Calculations with PBE in SIESTA are made, candidate by candidate, to find which of 11 single layers reaches an in-plane Young's modulus of 184.28 N/m within 4.00 N/m.

Earlier calculations give the mean nearest-neighbour distance of every candidate, as listed in the following table.

```
candidate  mean nearest-neighbour distance (Å)
InCl                                     2.893
MoSe2                                    2.569
MnCl2                                    2.557
CrCl3                                    2.363
InBr                                     3.054
TiSeS                                    2.479
InI                                      3.264
Y2Te3                                    3.038
PbI2                                     3.287
YCl3                                     2.656
AlB2N3                                   1.530
```

For single layers, earlier results indicate that the in-plane Young's modulus is mostly lower where the mean nearest-neighbour distance is larger. Candidates are chosen accordingly.

1. The first candidate is InI, with a calculated in-plane Young's modulus of 13.03 N/m.
2. With the result too low, AlB2N3 is calculated next, as its mean nearest-neighbour distance of 1.530 Å is smaller. The value obtained is 184.59 N/m.

The target of 184.28 N/m is met, so this is the crystal that was looked for.